We look for a crystal among 9 crystals of space group I4mm with a longitudinal speed of sound of 5.16 km/s, to within 0.10 km/s. Each candidate is calculated separately, using MACE-MPA-0 in MACE 0.3.16.

Earlier calculations give the mean nearest-neighbour distance of each candidate, listed in the table below.

| candidate | mean nearest-neighbour distance (Å) |
|---|---|
| TiAlIr | 2.64 |
| Zr2VCN2 | 2.16 |
| ZrHf3CN3 | 2.27 |
| ZrHfNbN3 | 2.23 |
| HfCrAlN3 | 2.04 |
| TaNbVC3 | 2.13 |
| TiTa2SiC2 | 2.24 |
| Cu2AgAuSn2 | 2.73 |
| YScInN3 | 2.27 |

In earlier results for crystals of space group I4mm, the longitudinal speed of sound has mostly been lower where the mean nearest-neighbour distance is larger, so the mean nearest-neighbour distance serves as a guide for picking candidates.

1. We start with ZrHf3CN3, which gives 6.57 km/s.
2. Since the value is too high, we pick TiAlIr, whose mean nearest-neighbour distance is larger at 2.64 Å. The calculation gives 5.23 km/s.

That settles it after two runs: this crystal is the one we were looking for.